Target band gap in crystals that contain yttrium

Which of 10 crystals that contain yttrium has a band gap of 1.474 eV, within 0.100 eV? The band gap is calculated with r2SCAN in VASP, one candidate at a time.

The following table gives the known mean atomic mass of every candidate.

\begin{tabular}{lrr}
\hline
candidate & structure & mean atomic mass (u) \\
\hline
YNiSb & half-Heusler & 89.8 \\
YTlAu2 & Heusler & 171.8 \\
Y5Ga3 & P6\_3/mcm & 81.7 \\
YIn & CsCl type & 101.9 \\
Y3GeN3O2 & Fmm2 & 45.9 \\
YBO3 & cubic perovskite & 29.5 \\
Y3AlInN5 & R3m & 47.9 \\
YGa2BN4 & P3m1 & 36.9 \\
Y3InP3N & P4/mmm & 61.1 \\
LaYAl2O6 & Pmma & 37.8 \\
\hline
\end{tabular}

The search draws on a trend seen earlier for crystals that contain yttrium: a higher mean atomic mass mostly comes with a smaller band gap.

First, YIn is calculated. Its band gap is 0.000 eV. To bring the value up, Y3AlInN5 is chosen for its lower mean atomic mass of 47.9 u. It yields 1.431 eV. The search therefore ends: this is the crystal sought.